At which biaxial strain in the (100) plane does the minimum direct gap of Si2N2O (Cmc2_1) reach 5.05 eV, within 0.02 eV? We answer this with PBE+D3(BJ) calculations in CP2K. Calculations are available only at -1, 0, +1 and +2 %.

The run at +2 % returns 4.92 eV.

The first run, at an extreme setting, gave a value too low, so only settings on one side remain. +1 % is next and gives 5.05 eV. This meets the target of 5.05 eV within tolerance, ending the search after two runs.